Target: a linear thermal expansion coefficient at 300 K of 41 ×10⁻⁶/K, within 1 ×10⁻⁶/K. Candidates: 11 crystals of space group Pm-3m. Method: PBEsol in VASP, one candidate per run. Values of Debye temperature for each candidate, from earlier calculations, are listed below.

| candidate | elastic Debye temperature (K) |
|---|---|
| ZnNi3C | 442.9 |
| ScIn3N4 | 544.5 |
| Ti3AlB | 681.0 |
| BaSr3S4 | 309.4 |
| K8SeS3 | 226.5 |
| HfTi3C4 | 757.2 |
| CsK3Cl4 | 194.0 |
| Hf3TiC4 | 591.5 |
| Ca3GeN | 422.8 |
| La4PSe3 | 282.1 |
| Sc3InC | 534.7 |

In earlier results for crystals of space group Pm-3m, Debye temperature and linear thermal expansion coefficient at 300 K mostly change in opposite directions. Candidates are chosen accordingly.

Starting with ScIn3N4, the result is 11 ×10⁻⁶/K.

Below target. Next is CsK3Cl4, with a lower Debye temperature (194.0 K). Result: 41 ×10⁻⁶/K.

With this result the target of 41 ×10⁻⁶/K is met. This is the crystal sought.